The aim is to find the biaxial strain in the (001) plane at which MnMoAs2Cl2 (Cm) has a mean nearest-neighbour distance of 2.449 Å, within 0.001 Å. Each run is a rev-vdW-DF2 calculation in VASP. The search is limited to the settings 0, +0.8, +1.6 and +2.4 %, since runs are possible there and nowhere else.

The search starts at +2.4 %. The result is 2.459 Å.

So far the result is too high. It is known that stretching a crystal usually moves its atoms apart. This points to +1.6 % as the next setting, which gives 2.455 Å.

The target is still ahead in the same direction. The next run is at +0.8 %. It gives 2.449 Å.

This result is close enough to the target, so no further run is needed.